The target is a mean nearest-neighbour distance of 2.0866 Å, within 0.0300 Å. There are 11 crystals of space group C2 to choose from. Each is calculated in turn with MACE-MPA-0 in MACE 0.3.16.

The following table lists the candidates with their mean atomic mass, known beforehand.

| candidate | mean atomic mass (u) |
|---|---|
| AlCuAs2P2 | 50.4 |
| MgZn2CdSi2O8 | 32.3 |
| Zn6Te5Se | 92.4 |
| BaZn3Pb2O6 | 70.3 |
| Ge3Se2O4 | 48.9 |
| MgZn2CdO4 | 41.4 |
| GaTlTeSe | 120.2 |
| Si3C | 24.1 |
| YSc2Al2GaN6 | 32.2 |
| La2TaNbO8 | 56.6 |
| Hf2GeO6 | 58.4 |

Among crystals of space group C2, a higher mean atomic mass mostly goes with a larger mean nearest-neighbour distance. This follows from earlier results and guides the search. The search begins with La2TaNbO8. Its mean nearest-neighbour distance is 1.9980 Å. Too low. A crystal with a higher mean atomic mass is next. BaZn3Pb2O6 has 70.3 u and gives 2.1081 Å. This crystal meets the target. The search took two runs.